Calculations with PET-OMat-S+D3(BJ) in UPET determine the biaxial strain in the (10-10) plane at which TiVO3 (R3c) has a strain normal to the plane of 2.26 %, to within 0.20 %. The available settings are limited to -2, -1, +1 and +2 %.

The search begins at +2 %, with a result of -1.78 %.

The last result was too low. Given that a crystal that is stretched in a plane usually gets thinner across it, +1 % is chosen next. It yields -0.91 %.

By a linear estimate the target lies at about -2.6 %. The next run is at the nearest available setting, -2 %: 2.14 %.

The target was 2.26 %. This result is within tolerance, and the search stops here.